The task is to find, among 14 crystals that contain boron, a crystal whose band gap on the k-point mesh is 2.9 eV, with a tolerance of 0.1 eV. Each candidate is calculated in turn using PBE+U in VASP. Zero stands for any gap under 0.1 eV.

For each candidate, the formation energy is already known from previous calculations. These values are collected below.

| candidate | structure | formation energy (eV/atom) |
|---|---|---|
| CdFeBO4 | Pnma | −2.03 |
| AlCo3B6O15 | R3 | −2.41 |
| EuBClF4 | Pmn2_1 | −3.38 |
| GdRuB4 | Pbam | −0.58 |
| Fe4B3SbO10 | Cm | −2.08 |
| EuIr4B4 | P4_2/n | −0.47 |
| VPbBO4 | Cmce | −2.35 |
| MnNi3B2O8 | Pmc2_1 | −1.95 |
| Cr2CdB2O7 | Pmn2_1 | −2.29 |
| CaCrB3O7 | Cmme | −2.92 |
| ScNiBO4 | Pmc2_1 | −2.80 |
| CaFeB3O7 | Cmme | −2.76 |
| GdPt3B | P6/mmm | −0.74 |
| LaGd3B24 | P4/mmm | −0.45 |

Among crystals that contain boron, a higher formation energy has mostly gone together with a smaller band gap on the k-point mesh in earlier results, and this is used to choose among the candidates.

The first candidate is GdRuB4, whose band gap on the k-point mesh comes out as 0.0 eV. Since the value falls short of the target, the next candidate should have a lower formation energy. This is AlCo3B6O15, at −2.41 eV/atom, which yields 2.6 eV. Assuming a straight line through the last two results gives an estimated formation energy of −2.62 eV/atom. Of the candidates still open, CaFeB3O7, with −2.76 eV/atom, is closest. It gives 2.6 eV. As the result lies below the target, the next choice is CaCrB3O7, with a lower formation energy of −2.92 eV/atom. It gives 2.9 eV. The result fits the target, so this is the crystal in question. In all, four runs were made.